AlGa2As3 (Imm2): finding the strain along [010] under uniaxial stress that gives the wanted band gap

Target: a band gap of 1.863 eV for AlGa2As3 (Imm2), within 0.010 eV. To get there, the strain along [010] under uniaxial stress is changed and each run is calculated in VASP with B3LYP. Relaxation of the structures was done separately, with PBEsol, before the runs listed here. We can set up runs at 0, +1, +2 and +3 % and at no other setting.

Starting at 0 %, the calculation gives 2.020 eV. Too high on the first run, which already used an extreme setting. The remaining choices all lie on one side. Trying +2 %: 1.868 eV. That is within the tolerance of the target, so the search stops here.